Question: at which thickness of a film with (11-20) faces does the ionisation energy of Al2AsP (R3m) reach 5.767 eV, within 0.010 eV? Calculations with r2SCAN in VASP answer it. The geometries used here were relaxed with PBEsol beforehand. Settings are limited to 3.9, 7.9, 11.8 and 15.8 Å.

At 3.9 Å, the first run gives 6.090 eV.

Because the first run already sits at the end of the available range and its result is too high, the search continues on the one remaining side with 7.9 Å, which yields 5.844 eV.

Moving further in the same direction, to 15.8 Å, gives 5.762 eV.

The target, 5.767 eV, is reached within tolerance, so the search ends here after three runs.